At which biaxial strain in the (001) plane does the volume per atom of RbW2O6 (Fd-3m) come to 15.08 Å³, within 0.03 Å³? I answered this with calculations using LDA in Quantum ESPRESSO 7.5. Only -1.6, -0.8, 0, +0.8 and +1.6 % can be used as settings.

I started at 0 %, which gives 14.91 Å³. The value so far is too low. Since stretching a crystal usually gives it more volume, I moved to +0.8 %, which gave 15.06 Å³. This is within the tolerance of the target, so I stopped the search here.